At which share of La replaced by Y does the density of LaAlO3 (cubic perovskite) reach 5.89 g/cm³, within 0.08 g/cm³? Calculations with PBE in VASP answer this. Runs are available only at 0, 33.3, 66.7 and 100 %.

Starting at 66.7 %, we obtain 5.69 g/cm³. That is too low, and one run does not show which way to go, so a second run follows at 33.3 %. It gives 6.07 g/cm³. Neither 33.3 % nor 66.7 %, which are neighbours among the available settings, gives a result within tolerance, although 5.89 g/cm³ lies between the two. The nearest result is 6.07 g/cm³, from 33.3 %. Interpolating linearly gives about 49 %.